For HfTiN (Cmmm), the work function depends on the thickness of a film with (100) faces. We look for the setting that gives 3.84 eV, within 0.01 eV, using PBEsol in the unnamed code. The choice is restricted. Runs are possible at 3.5, 6.9, 10.4 and 13.9 Å, and not at values in between.

The search begins at 6.9 Å, and this run gives 3.65 eV. We are below the target so far. To learn which way to go, we calculate at 10.4 Å as well, which gives 3.64 eV. The last change went the wrong way. The next setting, 3.5 Å, lies on the other side and yields 3.84 eV. This meets the target of 3.84 eV within the tolerance. The search took three runs.